Target: a volume per atom of 31.277 Å³, within 0.900 Å³, among 17 crystals of three elements. Each candidate is calculated separately with MACE-MPA-0+D3(BJ) in MACE. Candidates and their known mean atomic mass:

| candidate | mean atomic mass (u) |
|---|---|
| Zr2SeS3 (P3m1) | 59.60 |
| Li2AgI3 (Cmc2_1) | 83.74 |
| B4AsN3 (P-43m) | 20.02 |
| ZnCS3 (R-3c) | 34.71 |
| ZrSi2N4 (P2_1/m) | 29.06 |
| LaTaO4 (P-4m2) | 63.98 |
| WMoSe4 (Pmmn) | 99.28 |
| Zr3Si3N8 (R3) | 33.57 |
| ZnCdTe2 (P-4m2) | 108.25 |
| Cs3AuGe4 (Pmmn) | 110.78 |
| MnGa2O4 (spinel) | 36.91 |
| In4SbP3 (P-43m) | 84.25 |
| MgSiO3 (C2/c) | 20.08 |
| ScGa2N3 (P3m1) | 37.74 |
| Bi2Te2S (R3m) | 141.04 |
| AlIn3Se4 (P3m1) | 85.92 |
| Mg5ZnO6 (P31m) | 23.57 |

The selection uses a trend seen in earlier results for crystals of three elements: a higher mean atomic mass mostly comes with a larger volume per atom. The search begins with MgSiO3, for which the calculated volume per atom is 10.882 Å³. The value is below the target. The next candidate, WMoSe4, has a higher mean atomic mass (99.28 u) and gives 20.621 Å³. Below target, so the next choice is Bi2Te2S, with a higher mean atomic mass of 141.04 u. It yields 30.818 Å³. The target of 31.277 Å³ is met by Bi2Te2S, at 30.818 Å³. Total: three runs.